## The strain along [100] under uniaxial stress at which Sc2AlInN4 (C2/m) reaches a set density

The target is a density of 5.35 g/cm³ for Sc2AlInN4 (C2/m), with a tolerance of 0.01 g/cm³. The setting varied is the strain along [100] under uniaxial stress. Each run uses PET-OMat-S in UPET. Calculations are available only at 0, +0.8, +1.6 and +2.4 %.

The search starts at +0.8 %. The result is 5.33 g/cm³. A result that is too low calls for a change of setting. The change is chosen because stretching a crystal usually lowers its density. 0 % is taken next. It yields 5.36 g/cm³. This is within the tolerance. The search ends here. Interpolation between the runs puts exactly 5.35 g/cm³ at about +0.267 %.